## Required share of S replaced by Se for a given band gap of Na2S3 (Cmc2_1)

Goal: find the share of S replaced by Se that brings the band gap of Na2S3 (Cmc2_1) to 0.609 eV within 0.020 eV, using vdW-DF-cx calculations in VASP. My runs are limited to 0, 16.7, 66.7, 83.3 and 100 %.

At 16.7 % the result is 1.020 eV. Too high. A single run gives no direction, so I added a run at 83.3 % and got 0.595 eV. That is within tolerance, so I stopped there. If I interpolate between the runs, 0.609 eV itself would fall at about 81.1 %.